We search for the strain along [0001] under uniaxial stress that brings the transverse strain of MoC (WC type) to -0.104 % ± 0.020 %, using PBE in VASP. The accessible settings are limited to -1, -0.5, +0.5 and +1 %.

A first calculation at +1 % returns -0.185 %. The current value is too low. It is known that a crystal that is stretched in one direction usually shrinks across it. Accordingly, -0.5 % comes next and yields 0.101 %.

The last two runs, joined by a straight line, point to about +0.58 %. At +0.5 %, the nearest setting available, the result is -0.095 %. This meets the target within the tolerance, which ends the search.